Determination of the biaxial strain in the (0001) plane at which Y3TiO6 (P-62m) attains a prescribed mean nearest-neighbour distance

The aim is to find the biaxial strain in the (0001) plane that brings the mean nearest-neighbour distance of Y3TiO6 (P-62m) to 2.0631 Å, within 0.0006 Å. This is done by a sequence of calculations with r2SCAN in VASP. The settings open to calculation are restricted to -1, 0, +1 and +2 %.

At +1 %, the first run yields 2.0665 Å.

The value obtained so far is too high. Since stretching a crystal usually moves its atoms apart, the next run is made at -1 %, which gives 2.0563 Å.

A linear estimate from the last two runs places the target at about +0.3 %. The run is therefore made at 0 %, the nearest available setting, and yields 2.0633 Å.

Since this falls within the tolerance, the search is complete, three runs having been made.